Finding the strain along [0001] under uniaxial stress that gives YAl2GaN4 (P3m1) the wanted volume per atom

The question is at which strain along [0001] under uniaxial stress the volume per atom of YAl2GaN4 (P3m1) reaches 12.35 Å³, within 0.01 Å³. We answer it with PET-OMat-S+D3(BJ) calculations in UPET. The set of possible runs is limited to -3, -2, -1 and 0 %.

Our first setting is -2 %, and it gives 12.31 Å³. The current value is too low. It is known that stretching a crystal usually gives it more volume. Following that, the next setting is 0 %, with a result of 12.41 Å³. Using a straight line through the two latest runs, we'd expect the target at about -1.2 %. We run the nearest setting, -1 %, and get 12.36 Å³. That is within the tolerance, so the search ends here, after three runs.